For SiGe3 (P3m1), the biaxial strain in the (0001) plane that gives a volume per atom of 21.4 Å³, within 0.1 Å³, is sought here with Tersoff in LAMMPS 22 Jul 2025. The accessible settings are limited to -1.5, 0, +1.5 and +3 %, and no intermediate values can be run.

Starting at 0 %, the result is 21.9 Å³.

Physically, stretching a crystal usually gives it more volume. The value so far being too high, the next run uses -1.5 % and produces 21.4 Å³.

The search is complete, since this value is within the tolerance.